Which of the crystals of four elements has the wanted minimum direct gap?

We have 13 crystals of four elements. We look for one with a minimum direct gap of 0.42 eV, within 0.10 eV. Each candidate is calculated separately with revPBE, using GPAW 26.7.0. Before these calculations, the structures had been relaxed with LDA.

For every candidate we already know the mean atomic mass. The table gives it.

```json
[
  {"candidate": "K5AuAsP (P6_3mc)", "mean atomic mass (u)": 62.3},
  {"candidate": "SiGeN2O (Cc)", "mean atomic mass (u)": 28.9},
  {"candidate": "SrCaHf2O6 (Imm2)", "mean atomic mass (u)": 58.1},
  {"candidate": "Na2Cu2TeSe (P4mm)", "mean atomic mass (u)": 63.3},
  {"candidate": "ZrTiMn2O6 (R3)", "mean atomic mass (u)": 34.5},
  {"candidate": "K5AuBiP (P6_3mc)", "mean atomic mass (u)": 79.1},
  {"candidate": "ZnCdHgS3 (Imm2)", "mean atomic mass (u)": 79.1},
  {"candidate": "Ca2TaAlO6 (I4/m)", "mean atomic mass (u)": 38.4},
  {"candidate": "HfSiN2O (Cc)", "mean atomic mass (u)": 50.1},
  {"candidate": "Sc5SbTe5Se4 (Cm)", "mean atomic mass (u)": 86.7},
  {"candidate": "Mg3Cd4HgSe8 (Pm)", "mean atomic mass (u)": 84.7},
  {"candidate": "ZrSiN2O (Cc)", "mean atomic mass (u)": 32.7},
  {"candidate": "SrCaSn2O6 (Imm2)", "mean atomic mass (u)": 46.1}
]
```

What do earlier results tell us? For crystals of four elements, the minimum direct gap is mostly smaller when the mean atomic mass is higher. We pick candidates with this in mind. Start with SiGeN2O. Its minimum direct gap is 4.17 eV. The result lies above the target. So we turn to K5AuBiP, which has a higher mean atomic mass of 79.1 u. Its value is 0.72 eV. By a linear estimate, the target needs a mean atomic mass of about 83.5 u. The nearest crystal left is Mg3Cd4HgSe8, with 84.7 u. Its value is 1.08 eV. For Mg3Cd4HgSe8 the value moved the wrong way. The rule of thumb fails here. The mean atomic mass alone does not decide the result. We continue. We are too high. A crystal with a higher mean atomic mass should help. Sc5SbTe5Se4 has 86.7 u and gives 0.40 eV. This crystal is the one we were looking for.